# Finding the pressure that gives Ba (bcc) a set product of resistivity and mean free path

At which pressure does Ba (bcc) reach a product of resistivity and mean free path of 18.4 ×10⁻¹⁶ Ω m², within 0.4 ×10⁻¹⁶ Ω m²? PBEsol calculations in the unnamed plane-wave code answer this. The available settings are 0, 1.5, 3 and 4.5 GPa, and no others.

First, at 0 GPa, the result is 22.6 ×10⁻¹⁶ Ω m². With the extreme setting the value is too high, which leaves settings on one side only. 3 GPa comes next and gives 16.1 ×10⁻¹⁶ Ω m². A linear estimate puts the target at about 1.9 GPa, so 1.5 GPa is next and gives 18.5 ×10⁻¹⁶ Ω m². This matches 18.4 ×10⁻¹⁶ Ω m² within the tolerance. The search ends after three runs.